For Ti2Nb2CN3 (Cmmm), we look for the strain along [001] under uniaxial stress that gives a volume per atom of 10.486 Å³ within 0.004 Å³. Each run is a calculation with TPSS in VASP 6.6.1. Only the settings -2.25, -1.5, -0.75 and 0 % can be used in the calculations.

The run at 0 % serves as a starting point and gives 10.518 Å³. It is known that stretching a crystal usually gives it more volume. With the present value too high, the search therefore continues with −1.5 %, and the result is 10.458 Å³. According to a straight line through the last two points, the target lies at roughly −0.80 %. At −0.75 %, the nearest available setting, the value is 10.488 Å³. This agrees with the target of 10.486 Å³ within the tolerance, which concludes the search after three runs.

A complete list of the runs, given in the order in which they were performed, appears in the table below.

| strain (%) | volume per atom (Å³) |
|---|---|
| 0 | 10.518 |
| −1.5 | 10.458 |
| −0.75 | 10.488 |